Aim: to find the biaxial strain in the (001) plane at which the density of NaCuO (I4/mmm) reaches 3.49 g/cm³, within 0.01 g/cm³. Method: MACE-MPA-0 calculations in MACE. The available settings are limited to -1, 0, +1 and +2 %, and each run uses one of these.

An initial run at 0 % returns 3.60 g/cm³. The current result is too high. It is known that stretching a crystal usually lowers its density, so the search moves to +2 %, where the value is 3.49 g/cm³. The value is within the tolerance, which ends the search after two runs.